**Matching a required effective electron mass within a set of crystals that contain tin**

Which of 12 crystals that contain tin has an effective electron mass of 0.35 mₑ, within 0.02 mₑ? This was determined by calculating the effective electron mass of one candidate at a time in GPAW 26.7.0 with PBE. The crystal structures had been relaxed beforehand with PBEsol, a different method from the one used here.

For each candidate, band gap is already known from earlier calculations and is listed here:

```
candidate                  band gap (eV)
Zn2SnS3 (P3m1)                      0.45
Cs6ZnSnSe6 (Cm)                     1.56
GeSnS4 (I-4)                        2.11
SnSiO4 (P321)                       2.33
Li2SnF6 (P-31m)                     5.28
Mg2GeSnN4 (Pc)                      1.88
SiGeSn2O8 (P2/m)                    1.51
SrSnO3 (cubic perovskite)           1.45
Ba3CdSn4O12 (Pmm2)                  1.13
Si2SnC (P31m)                       0.33
CaCu2SnSe4 (I-42m)                  0.35
TiSnSe4O12 (P-1)                    2.70
```

Among crystals that contain tin, band gap and effective electron mass mostly rise together according to earlier results. This trend was used to pick the next candidate.

The first candidate is Mg2GeSnN4, for which an effective electron mass of 0.21 mₑ is obtained. As the result is below the target, GeSnS4 was chosen next for its larger band gap (2.11 eV). This gives 0.37 mₑ. With the target of 0.35 mₑ matched within tolerance, the search ends at this crystal after two runs.